### Candidates for a given ionisation energy from films that contain oxygen

We look for a crystal among 12 films that contain oxygen whose ionisation energy is 9.14 eV, to within 0.20 eV. Each candidate is calculated in turn, using r2SCAN in VASP 6.6.1. Before these calculations, all structures had been relaxed with PBE. The candidates and their band gaps, known from earlier calculations, are shown in the table below.

<table>
<tr><th>candidate</th><th>crystal structure</th><th>film</th><th>band gap (eV)</th></tr>
<tr><td>Ba2CaMoO6(110)</td><td>Fm-3m</td><td>6.0 Å</td><td>2.81</td></tr>
<tr><td>LiAlO2(11-20)</td><td>R-3m</td><td>4.2 Å</td><td>3.10</td></tr>
<tr><td>Li2CuO2(010)</td><td>Immm</td><td>3.7 Å</td><td>1.12</td></tr>
<tr><td>BaMgC2O6(11-20)</td><td>R-3m</td><td>7.6 Å</td><td>4.37</td></tr>
<tr><td>ZnSnO3(100)</td><td>C2/m</td><td>12.6 Å</td><td>1.14</td></tr>
<tr><td>AlPO4(001)</td><td>P2_1</td><td>9.0 Å</td><td>4.31</td></tr>
<tr><td>Rb2O(10-11)</td><td>R-3m</td><td>18.2 Å</td><td>0.48</td></tr>
<tr><td>MgBe3O4(010)</td><td>Cm</td><td>7.1 Å</td><td>4.61</td></tr>
<tr><td>SiO2(100)</td><td>–</td><td>13 Å, O at the surface</td><td>5.36</td></tr>
<tr><td>CaO(110)</td><td>rock salt</td><td>13.7 Å</td><td>2.69</td></tr>
<tr><td>Ga2O3(100)</td><td>C2/m</td><td>18.2 Å</td><td>2.60</td></tr>
<tr><td>LiTaO3(11-20)</td><td>R3c</td><td>7.8 Å</td><td>3.45</td></tr>
</table>

Earlier results indicate a rule for films that contain oxygen. Those with a larger band gap mostly show a higher ionisation energy. The search relies on this rule. The first candidate is CaO(110). Its ionisation energy comes out as 3.79 eV. Too low, so we move to a larger band gap. The candidate is SiO2(100), at 5.36 eV. The calculation yields 9.02 eV. The tolerance is met by this crystal. The search took two runs in total.